# Which of the crystals that contain arsenic has the wanted basal-plane product of resistivity and mean free path?

The question here is which of 8 crystals that contain arsenic reaches a basal-plane product of resistivity and mean free path of 43.84 ×10⁻¹⁶ Ω m², give or take 1.00 ×10⁻¹⁶ Ω m². We calculated the basal-plane product of resistivity and mean free path one candidate at a time, using PBEsol in VASP. Earlier calculations give us the Fermi velocity of each candidate, listed in the following table.

```
candidate,mean Fermi velocity (×10⁵ m/s)
ZrAs (R3m),3.2
Mo2AsP (P-6m2),5.8
Nb2AsP (P-6m2),3.1
Al2AsP (R-3m),7.2
Sc2AsS (R-3m),6.2
Sc2AsSe (R-3m),5.8
GaInAs2 (R-3m),8.0
TiNbAsC (R3m),3.0
```

Earlier results for crystals that contain arsenic show that those with a higher Fermi velocity mostly have a smaller basal-plane product of resistivity and mean free path. We used this to guide which candidate to try. The first candidate is Sc2AsS, and its basal-plane product of resistivity and mean free path comes out as 14.48 ×10⁻¹⁶ Ω m². This is lower than we want, so we went to ZrAs, whose Fermi velocity of 3.2 ×10⁵ m/s is lower. We get 43.88 ×10⁻¹⁶ Ω m². That is close enough, so this is the one.